We want the isotropic strain at which TlCl (CsCl type) has a width of the top valence band of 1.80 eV, give or take 0.03 eV, and find it with PBE in the unnamed code. Any answer must be taken from the settings that can actually be run, which are -2.5, -2, -1.5, -1, -0.5, 0, +0.5, +1.5, +2.5 and +3 %.

The first run, at +3 %, gives 1.39 eV.

With the first run at the end of the available range and its result too low, the search can only move one way. Next is +1.5 %, which gives 1.58 eV.

Right direction, not far enough: the next run goes on to +0.5 % and gives 1.71 eV.

A linear estimate from the last two runs gives about −0.19 %. The nearest setting we can use is 0 %, and it yields 1.78 eV.

The result lies within the tolerance, which ends the search after four runs.